## Finding the biaxial strain in the (11-20) plane at which GaInO3 (P6_3/mmc) reaches a chosen minimum direct gap

Calculations with HSE06@PBE in GPAW are used to find out which biaxial strain in the (11-20) plane brings the minimum direct gap of GaInO3 (P6_3/mmc) to 3.92 eV, to within 0.01 eV. For the relaxation of the crystal structures, LDA was used, a different method from the one behind these values. No settings other than -4.5, -3, -1.5 and 0 % can be used in the calculations.

At 0 %, the first calculation gives 3.62 eV. Since the first result was too low and it came from the setting at the very end of the range, the search had to move in the only direction left. This led to −1.5 %, which gave 3.75 eV. From the last two runs, a straight line would reach the target near −3.5 %. Since the nearest available setting is −3 %, the next run uses it and gives 3.85 eV. The last two results suggest, using a straight line, that the target lies at about −4.0 %. The run at −4.5 %, the nearest available setting, gives 3.92 eV. This is within the tolerance of the target, so the search ends here.